## Search over strain along [11-20] under uniaxial stress for a target mean nearest-neighbour distance in CoO (R-3m)

We looked for the strain along [11-20] under uniaxial stress at which CoO (R-3m) has a mean nearest-neighbour distance of 2.068 Å, to within 0.001 Å, using PBEsol in VASP 6.6.1. The possible settings were -3.6, -2.4, -1.2 and 0 %, and runs were restricted to these.

Starting at 0 %, we obtained 2.072 Å. Because stretching a crystal usually moves its atoms apart and the last result was too high, the next setting followed directly: -1.2 %. Its run gave 2.068 Å. The value was within the tolerance, so we stopped after two runs.